**Finding the biaxial strain in the (001) plane at which SrTiO3 (cubic perovskite) reaches a target band gap**

We want a band gap of 2.20 eV for SrTiO3 (cubic perovskite), within 0.01 eV. The setting to change is the biaxial strain in the (001) plane. All runs are r2SCAN+D3(BJ) calculations in the unnamed plane-wave code. We can only run the calculation at 0, +1.5, +3 and +4.5 %. No other settings are available.

The first run, at 0 %, gives 2.28 eV.

The first setting lies at the end of the range. Its value is too high. So the search continues on the one side that is left, with +1.5 %. This gives 2.20 eV. The result lies within the tolerance of the target value. We stop.